Search among crystals that contain boron for a wanted density

Calculations with revPBE in Quantum ESPRESSO 7.5 were run one candidate at a time to find which of 10 crystals that contain boron had a density of 10.98 g/cm³, within 0.20 g/cm³.

The known mean atomic mass of each candidate is given below.

```
candidate          mean atomic mass (u)
TaAlB4 (Pmmm)                     41.86
BN (wurtzite)                     12.41
BAs (zinc blende)                 42.87
VAlB4 (Pmmm)                      20.19
B3SbAsP (P3m1)                    43.35
B4AsN3 (P-43m)                    20.02
NbAlB4 (Pmmm)                     27.19
NbB2 (P6/mmm)                     38.18
HfB (rock salt)                   94.65
BN (zinc blende)                  12.41
```

The choice of the next candidate followed earlier results for crystals that contain boron, in which a higher mean atomic mass was mostly accompanied by a higher density.

The search began with TaAlB4. Its density was calculated as 7.83 g/cm³. The result was below the target, and we moved to a higher mean atomic mass with HfB (94.65 u), which gave 10.95 g/cm³. This was the crystal we had been looking for, and the search ended there.